This entry records a search for the thickness of a film with (100) faces that brings the work function of MgMnGe (P4/nmm) to 3.93 eV, with a tolerance of 0.01 eV. Each run uses vdW-DF-C09 in SIESTA. Before these calculations, the structures had been relaxed using PBE. Results can only be obtained for 3.9, 5.8, 7.8 and 9.7 Å.

The search begins at 7.8 Å, which gives 4.03 eV. The result exceeds the target, and a second point is needed to see which way to go. At 9.7 Å the value is 4.06 eV.

Reversing direction, the next run at 5.8 Å gives 3.93 eV. The result is within the tolerance, and no further runs are needed.